Among 9 crystals of space group P4/mmm, I'm looking for one whose net spin moment per atom comes to 0.479 μB, within 0.060 μB. Method: RPBE in VASP 6.6.1, one candidate per run. Structures: relaxed earlier with PBEsol, then used as they were.

We already have the density of states near the Fermi level for all candidates from earlier calculations:

```
candidate  DOS within 0.2 eV of the Fermi level (states/eV per atom)
FeNi6Pt                                                         1.21
FeNi                                                            0.60
La2AlRuO6                                                       0.28
HfFe2W                                                          0.77
FePd6Pt                                                         1.12
La2VAlO6                                                        0.22
FeCo6Pt                                                         1.12
La2AlFeO6                                                       0.26
CoCu3                                                           0.71
```

For crystals of space group P4/mmm, previous results show the net spin moment per atom is mostly larger where the density of states near the Fermi level is higher. We use this to pick the next candidate. I started with FePd6Pt, which gives a net spin moment per atom of 0.645 μB. The result is above the target, so the next candidate should have a lower density of states near the Fermi level. HfFe2W has 0.77 states/eV per atom and comes out at 0.473 μB. This result fits, so this crystal is the answer and the search ends.